The question is at which thickness of a film with (001) faces the density of states near the Fermi level of Hf3CN2 (Immm) reaches 0.467 states/eV per atom, within 0.009 states/eV per atom. Calculations with LDA in SIESTA 5.4.2 answer it. The crystal structures had been relaxed with r2SCAN before these calculations. Runs are possible only at the following settings: 4.8, 9.6, 14.5 and 19.3 Å.

At 19.3 Å, the first run gives 0.294 states/eV per atom. Run 1 used the outermost setting. The value was below the target. Settings past this end do not exist. The search therefore continues inward with 14.5 Å. This run gives 0.324 states/eV per atom. The target is still ahead in the same direction. The run at 9.6 Å gives 0.404 states/eV per atom. The last step went the right way but not far enough. The next run is at 4.8 Å, further on. It gives 0.472 states/eV per atom. The target of 0.467 states/eV per atom is met within the tolerance. The search stops here.